# Search among crystals of space group I4mm that contain ruthenium for a target Fermi velocity

A Fermi velocity of 1.9 ×10⁵ m/s, within 0.1 ×10⁵ m/s, is looked for among 9 crystals of space group I4mm that contain ruthenium. Candidates are calculated singly with PBEsol in VASP.

From earlier calculations, the following values of volume per atom are available for the candidates:

| candidate | volume per atom (Å³) |
|---|---|
| GaCuRu | 12.9 |
| AlCuRu | 12.8 |
| CoIrRu | 12.6 |
| NiRhRu | 12.5 |
| CoAgRu | 13.4 |
| TiAlRu | 14.4 |
| CoRhRu | 12.3 |
| NiIrRu | 12.7 |
| AlCoRu | 12.4 |

For crystals of space group I4mm that contain ruthenium, earlier results indicate that the Fermi velocity is mostly lower when the volume per atom is larger. This trend was applied when selecting candidates. First, NiRhRu is tried, giving 3.5 ×10⁵ m/s. With the result above the target, TiAlRu is calculated next, as its volume per atom of 14.4 Å³ is larger. This yields 1.9 ×10⁵ m/s. This crystal is therefore the one that was sought, and the search ends after two runs.